Goal: among 8 crystals that contain antimony, find one with a longitudinal speed of sound of 5.030 km/s within 0.090 km/s. Each candidate is calculated in turn with PET-OMAD-S using UPET 0.3.1.

Known values of the mean nearest-neighbour distance, from earlier calculations, for each candidate:

| candidate | structure | mean nearest-neighbour distance (Å) |
|---|---|---|
| In2B2SbAs2P | C2 | 2.1955 |
| Mg3SbAs | C2/m | 2.7156 |
| Ga3In3SbAs2P3 | Cm | 2.4736 |
| GaB2SbP2 | P3m1 | 2.1035 |
| K2Ca2SbAs | P4mm | 3.1287 |
| B3Sb2As | Imm2 | 2.1361 |
| InSb | zinc blende | 2.8219 |
| Al3InSb4 | R3m | 2.6803 |

For crystals that contain antimony, a larger mean nearest-neighbour distance has mostly gone with a lower longitudinal speed of sound in earlier results. The choice is guided by that. For Al3InSb4, the first candidate, the longitudinal speed of sound is 4.238 km/s. That is too low, so a crystal with a smaller mean nearest-neighbour distance is next: Ga3In3SbAs2P3, whose mean nearest-neighbour distance is 2.4736 Å. It gives 4.357 km/s. Below target, so the search moves to a smaller mean nearest-neighbour distance: In2B2SbAs2P at 2.1955 Å gives 5.051 km/s. This is the crystal that was looked for. It meets 5.030 km/s, and the search needed three runs.